# Finding the biaxial strain in the (001) plane that gives AlInAs2 (P-4m2) the wanted strain normal to the plane

Calculations with GPAW at the PBEsol level are employed to determine the biaxial strain in the (001) plane at which the strain normal to the plane of AlInAs2 (P-4m2) equals 2.7 % within 0.3 %. Calculations are available only at -2.4, -1.2, +1.2 and +2.4 %, so the answer has to be drawn from these settings.

At +2.4 %, the initial calculation yields −2.7 %. The result so far was too low, and since a crystal that is stretched in a plane usually gets thinner across it, the next run used +1.2 %, which gave −1.3 %. A linear estimate based on the two latest runs gives roughly −2.2 %, and the calculation at the closest available setting, −2.4 %, returns 2.6 %. With 2.6 % at −2.4 %, the target of 2.7 % is met after three runs.